Which of 11 crystals that contain lutetium has a density of states near the Fermi level of 0.616 states/eV per atom, within 0.020 states/eV per atom? To answer this, the density of states near the Fermi level of one candidate after another is calculated with LDA in GPAW.

Earlier calculations provide the mean nearest-neighbour distance for every candidate. These values are collected in the following table.

```
candidate    structure  mean nearest-neighbour distance (Å)
LuN          rock salt                                 2.33
Lu3TlC           Pm-3m                                 2.52
LuPd2Si2        I4/mmm                                 2.48
LuPd2Sn        Heusler                                 2.84
LuPt3       Cu3Au type                                 2.82
LuRu2Sn        Heusler                                 2.77
LuRu2Si2        I4/mmm                                 2.49
LuNi2Sn        Heusler                                 2.70
LuTaN2        P6_3/mmc                                 2.22
LuCu4Pt          F-43m                                 2.54
LuIn2Bi2As       P-6m2                                 2.73
```

In earlier results for crystals that contain lutetium, candidates with a larger mean nearest-neighbour distance have mostly had a higher density of states near the Fermi level. This is used here to narrow the choice.

The first candidate is LuTaN2, and its density of states near the Fermi level comes out as 0.025 states/eV per atom.

Since the last result is too low, LuCu4Pt is chosen next for its larger mean nearest-neighbour distance of 2.54 Å. The calculation gives 0.600 states/eV per atom.

That value is close enough to the target of 0.616 states/eV per atom, so this crystal is the one sought.